Calculations with revPBE in GPAW serve to determine the strain along [0001] under uniaxial stress at which Ga5InAsP5 (P3m1) reaches a volume per atom of 23.038 Å³, within 0.030 Å³. The accessible settings are limited to -1, 0, +1 and +2 %, and no intermediate values can be run.

Starting at 0 %, the result is 22.955 Å³.

At this stage the value is too low. Given that stretching a crystal usually gives it more volume, +1 % is the setting to try next, and it gives 23.101 Å³.

Between the neighbouring settings 0 % and +1 % lies the target of 23.038 Å³, but neither result is within the tolerance. The nearest result belongs to +1 %, at 23.101 Å³. Interpolating linearly between the two gives about +0.6 % as the point where the target would be reached.